**Which biaxial strain in the (0001) plane gives ZnCdO2 (P3m1) the wanted mean nearest-neighbour distance**

Here is how I found the biaxial strain in the (0001) plane at which ZnCdO2 (P3m1) has a mean nearest-neighbour distance of 2.0420 Å, to within 0.0010 Å. All runs were done with PET-OMat-S in UPET 0.3.1. I should add that I can only run the calculations at -2, -1, 0, +1 and +2 % and at nothing in between.

To begin with I tried 0 %, which gave 2.0495 Å. Since the value was too high and stretching a crystal usually moves its atoms apart, the sensible next step was −2 %. It gave 2.0386 Å. From a linear estimate based on the last two runs, the target should lie near −1.4 %, so I went to the nearest available setting, −1 %, and got 2.0440 Å. No setting reached the target in the end. −2 % and −1 % are neighbours among the available settings, and 2.0420 Å lies between their results, yet neither result falls within the tolerance. The closer of the two is −1 %, with 2.0440 Å, and a straight line between them reaches the target at about −1.4 %.